### Searching crystals that contain selenium for a crystal with a given minimum direct gap

Target: a minimum direct gap of 1.36 eV, within 0.04 eV, among 11 crystals that contain selenium. Each candidate is calculated with r2SCAN+D3(BJ) in GPAW 26.7.0, one after the other. The known mean atomic mass of the candidates is as follows.

| candidate | structure | mean atomic mass (u) |
|---|---|---|
| W2Se3S | P-6m2 | 106 |
| W2Mo2TeSe7 | Pm | 103 |
| ZrSeS2 | Pm | 59 |
| GaSe | P6_3mc | 74 |
| Na2Ag2TeSe | P4mm | 78 |
| In5BiSe9 | Cm | 100 |
| Mo4Se5S3 | Cm | 73 |
| ZrHf2TiSe8 | P2 | 94 |
| CdSe | NiAs type | 96 |
| W2SnSe2S4 | Cm | 86 |
| GaIn7Te4Se4 | Pm | 106 |

Earlier results for crystals that contain selenium show that those with a higher mean atomic mass mostly have a smaller minimum direct gap. The search uses this to choose the next candidate. First calculated is Mo4Se5S3. Its minimum direct gap comes out as 1.57 eV. The result lies above the target. Next is Na2Ag2TeSe, whose mean atomic mass of 78 u is higher, and the calculation gives 0.66 eV. Linear estimate from the last two results: a mean atomic mass of about 74 u. Nearest candidate left: GaSe, with 74 u, giving 1.47 eV. Result of the search: no match. Over three runs, the computed values together with the search rule have placed the expected mean atomic mass between 74 u and 78 u, and no untried candidate is in that range. The closest value obtained is 1.47 eV for GaSe.